Here we ask which of 11 crystals of space group P6_3mc that contain oxygen comes within 0.03 Å of a mean nearest-neighbour distance of 1.69 Å. Calculations with PET-OMat-S in UPET are run for one candidate after another.

For every candidate, the mean atomic mass is known in advance and listed below.

| candidate | mean atomic mass (u) |
|---|---|
| La4NiS6O | 68.6 |
| BaNiO3 | 48.8 |
| ZrSiO4 | 30.6 |
| AlSbO4 | 35.5 |
| VAlO4 | 23.7 |
| CdCu2O3 | 47.9 |
| ZrTiO4 | 33.8 |
| SiSn6O8 | 57.9 |
| La4CdS6O | 73.0 |
| La4MgS6O | 65.7 |
| CdHClO | 41.2 |

Among crystals of space group P6_3mc that contain oxygen, a higher mean atomic mass usually goes with a larger mean nearest-neighbour distance, according to earlier results. This helps us decide which candidate to try next.

The first candidate is AlSbO4, and its mean nearest-neighbour distance comes out at 1.76 Å. The value lies above the target, so we turn to ZrSiO4, whose mean atomic mass of 30.6 u is lower. It comes out at 1.69 Å. This is the crystal that meets the target, found after two runs.